## Search over strain along [110] under uniaxial stress for a target volume per atom in PbS (rock salt)

The strain along [110] under uniaxial stress is sought at which PbS (rock salt) has a volume per atom of 27.25 Å³ (tolerance 0.02 Å³). Runs are done with PBE in VASP 6.6.1. The search is confined to 0, +1.5, +3 and +4.5 %, since runs are possible at these settings only.

At 0 %, the first calculation yields 27.10 Å³.

Status: the value is too low. It is known that stretching a crystal usually gives it more volume. Setting +1.5 % lies on the side this indicates, and its result is 27.26 Å³.

The search ends here, since the result is close enough to the target. Total: two runs.

Interpolation gives approximately +1.41 % for an exact value of 27.25 Å³.